Calculations (PBEsol, GPAW) are used to find at which biaxial strain in the (100) plane the density of Zn2TeSe (P-4m2) equals 5.57 g/cm³, to within 0.01 g/cm³. Calculations can be carried out at -0.5, 0, +0.5 and +1 % and at no other settings.

At 0 %, 5.61 g/cm³ is obtained. Because stretching a crystal usually lowers its density, and the value obtained so far is too high, the search was moved to +0.5 %. This run gave 5.57 g/cm³. The value is within the tolerance, and the search was stopped here, after two runs.